**Looking through crystals of space group I-42m that contain oxygen for a wanted band gap**

Aim: among 8 crystals of space group I-42m that contain oxygen, find one with a band gap of 7.6 eV (tolerance 0.2 eV). Each candidate is calculated in turn with GLLB-SC, using GPAW. Geometries: taken from a prior relaxation with PBE. The table gives the mean atomic mass of every candidate, already known before the search.

```
candidate	mean atomic mass (u)
Zr3HfO8	48
ZrHf3O8	63
TiAl2PbO6	41
NaScHf2O6	52
MgZn3O4	36
ZrHf2TiO8	52
VCu3O4	38
Zr3GeO8	40
```

For crystals of space group I-42m that contain oxygen, a higher mean atomic mass has mostly gone with a larger band gap in earlier results. This guides the choice here.

Began with ZrHf2TiO8 and got 5.6 eV.

Too low, so next a crystal with a higher mean atomic mass: ZrHf3O8 (mean atomic mass 63 u), which gives 7.7 eV.

Match found: this is the crystal that was looked for. Search closed.